**Search over share of Pd replaced by Pt for a target formation energy of Pd2Ge (P-62m)**

At which share of Pd replaced by Pt does the formation energy of Pd2Ge (P-62m) reach −0.36 eV/atom, within 0.01 eV/atom? LDA calculations in VASP are used to find out. No settings other than 0, 16.7, 66.7, 83.3 and 100 % can be run.

Starting from 66.7 % gives −0.44 eV/atom. The value is below the target. To see the direction of change, the next run is at 83.3 %, which gives −0.40 eV/atom. A straight line through the two latest results crosses the target at roughly 100 %. With 100 % as the nearest available setting, the run gives −0.37 eV/atom. That matches the target of −0.36 eV/atom within the tolerance, and the search stops here.